Which of 10 crystals that contain arsenic has a band gap of 0.48 eV, to within 0.06 eV? The band gap is calculated for one candidate at a time, with PBE in PySCF. The crystal structures had been relaxed with PBEsol before these calculations were carried out.

Each candidate is listed below together with its mean atomic mass, which is known in advance.

| candidate | structure | mean atomic mass (u) |
|---|---|---|
| B6As | R-3m | 20 |
| AlIn2As3 | C222_1 | 80 |
| AlIn2As3 | C222 | 80 |
| In4As3P | P-43m | 89 |
| Al2SbAs | Pmn2_1 | 63 |
| Al4As3P | Pmm2 | 45 |
| Al6Sb3As2P | Cm | 59 |
| AlGa3In2As6 | P3m1 | 76 |
| Eu2CuAgAs2 | P-6m2 | 104 |
| B2AsN | P-4m2 | 28 |

In earlier results for crystals that contain arsenic, crystals with a higher mean atomic mass have usually had a smaller band gap. The search makes use of this trend.

The search begins with In4As3P, for which the result is 0.00 eV. This is too low, so the next candidate should have a lower mean atomic mass: AlGa3In2As6, with 76 u. It gives 0.00 eV. The value lies below the target, and the next choice is therefore Al6Sb3As2P, with a lower mean atomic mass of 59 u. Its result is 0.44 eV. That matches the target of 0.48 eV within the tolerance, and the search is complete after three runs.